It is to be determined at which strain along [100] under uniaxial stress the band gap of GeSnO4 (Pmn2_1) is 0.78 eV, with a tolerance of 0.01 eV. PBEsol calculations in GPAW 26.7.0 are used for this. Only the settings 0, +1.5, +3 and +4.5 % are available for the runs.

A first run was made at +4.5 %, giving 0.70 eV.

The first run used an extreme setting and gave too low a value. The search can therefore proceed in one direction only, and +3 % is selected next. The result is 0.78 eV.

As the target is reached within the tolerance, the search is stopped. Two runs were made in all.